## Finding the right biaxial strain in the (0001) plane for a chosen minimum direct gap in Al2O3 (R-3c)

The question here is which biaxial strain in the (0001) plane brings the minimum direct gap of Al2O3 (R-3c) to 6.10 eV, within 0.03 eV. We answer it with PBE calculations in CP2K. The possible settings are -3.6, -2.4, -1.2 and 0 %. Runs at other values are not an option.

At 0 %, the first calculation comes out at 5.85 eV. The opening run sat at one end of the range of settings, and its value was too low. With only one direction left to explore, we move to -1.2 %, which produces 6.08 eV. This meets the target of 6.10 eV within the tolerance, so no further runs are needed. In all, the search took two runs.